Problem: at which pressure does the volume per atom of MoTeO6 (Pmm2) reach 13.54 Å³, to within 0.05 Å³? This is answered by calculations with PBE in VASP. Restrict the search to 0, 3, 6 and 12 GPa, since these are the only settings at which runs can be carried out.

A first calculation at 0 GPa yields 14.07 Å³. At present the value is too high. It is known that pressure lowers the volume per atom, so the search moves to 3 GPa. This gives 13.80 Å³. A straight line through the last two runs reaches the target at about 5.9 GPa. The nearest available setting is 6 GPa, which gives 13.56 Å³. That is close enough to the target, so we stop here.